The band gap of Cs2Au2I3Cl3 (Fmm2) as a function of the strain along [001] under uniaxial stress

Our aim is a band gap of 2.23 eV for Cs2Au2I3Cl3 (Fmm2), within 0.04 eV, by choosing the strain along [001] under uniaxial stress. We find the right setting through PBE0@PBE calculations done with GPAW 26.7.0. The crystal structures were not relaxed with the same method. That step had already been done with PBE. The settings open to us are limited to -3.6, -2.4, -1.2 and 0 %, so only these can be considered.

A first run at -1.2 % gives a value of 2.12 eV. We are too low so far, but one point alone does not show the direction. A run at -2.4 % gives 1.94 eV. Fitting a straight line to the last two points, we expect the target at roughly -0.5 %. The closest available choice, 0 %, yields 2.30 eV. Between -1.2 % and 0 % there is no further setting to try, and the target of 2.23 eV sits between their results without either one being close enough. We therefore report 0 %, whose result of 2.30 eV is the closer one. If the value changed linearly between the two, the target would be reached at about -0.5 %.

For reference, here are all of these runs again, in the order in which they were made.

```json
[
  {"strain (%)": -1.2, "band gap (eV)": 2.12},
  {"strain (%)": -2.4, "band gap (eV)": 1.94},
  {"strain (%)": 0, "band gap (eV)": 2.30}
]
```